### Identifying a crystal with a specified ionisation energy among films that contain gallium

The task is to identify, among 11 films that contain gallium, one with an ionisation energy of 7.24 eV within 0.08 eV. Calculations with PBE0@PBE in GPAW are carried out for one candidate at a time. Prior to these calculations, the crystal structures had been relaxed with PBEsol. For each candidate, the band gap has been determined in earlier calculations. These values are as follows.

```
candidate,crystal structure,film,band gap (eV)
AlGaInSb2P(110),C222_1,5.7 Å,1.826
Ga3InP4(010),Cm,7.8 Å,2.595
Li2Ga2TeS3(11-20),–,"8 Å, Te at the surface",3.395
CsGaSe3(010),P2_1/c,12.8 Å,3.602
AlGa2As3(010),Imm2,18.1 Å,2.178
Al3GaO6(0001),–,"9 Å, Ga at the surface",6.513
Al2GaIn3N6(010),Cm,5.0 Å,2.262
Al2GaAs2P(11-20),P3m1,4.0 Å,3.294
LiGaS2(100),Pna2_1,9.8 Å,4.380
GaInS3(11-20),R3c,6.4 Å,2.785
Al2GaIn3As3P3(010),Cm,12.3 Å,2.422
```

Within films that contain gallium, earlier results suggest that the ionisation energy is mostly higher where the band gap is larger. The candidates are chosen with this in mind.

The search started from CsGaSe3(010), for which the calculated ionisation energy is 5.35 eV. Because the result is too low, a candidate with a larger band gap followed, namely Al3GaO6(0001) with 6.513 eV. The calculated value is 8.10 eV. The last result is too high, so a crystal with a smaller band gap was taken next: LiGaS2(100), with a band gap of 4.380 eV. It gave 7.22 eV. The result matches the target of 7.24 eV, so this is the crystal that was looked for.